# Selecting, from crystals that contain lithium, a crystal of given longitudinal speed of sound

Which of 12 crystals that contain lithium has a longitudinal speed of sound of 5.13 km/s, within a tolerance of 0.20 km/s? To answer this, the longitudinal speed of sound of individual candidates is calculated in turn with PET-MAD-S 1.6 in UPET.

The volume per atom of each candidate is known from earlier calculations and is listed in the following table.

```
candidate      structure  volume per atom (Å³)
LiGaSe2            I-42d                23.406
LiSbS3               R3c                20.127
Li4Zn4SbP3         P-43m                16.829
LiTa2InN4          I-4m2                10.623
NaLiV2O4           P-3m1                 8.773
NaLiSi4N6             Cm                10.167
Li4AgBr5            R-3m                21.284
Li3TlTeSe2        P4/mmm                26.665
LiAlSn      half-Heusler                22.041
Na3LiGa4S8           P-4                22.350
LiBiPCl           Pmn2_1                24.060
LiAl               Fd-3m                15.894
```

The choice of candidates draws on earlier results for crystals that contain lithium, which indicate that a larger volume per atom mostly goes together with a lower longitudinal speed of sound. The search begins with NaLiV2O4, for which the calculation gives 8.35 km/s. This value is too high, so a crystal with a larger volume per atom is considered next: LiAl, whose volume per atom is 15.894 Å³. It gives 7.39 km/s. Since the result exceeds the target, the next candidate is chosen with a larger volume per atom. This is LiAlSn, with a volume per atom of 22.041 Å³, and its calculation yields 5.15 km/s. The result matches the target of 5.13 km/s within the tolerance, so this crystal is identified as the one sought.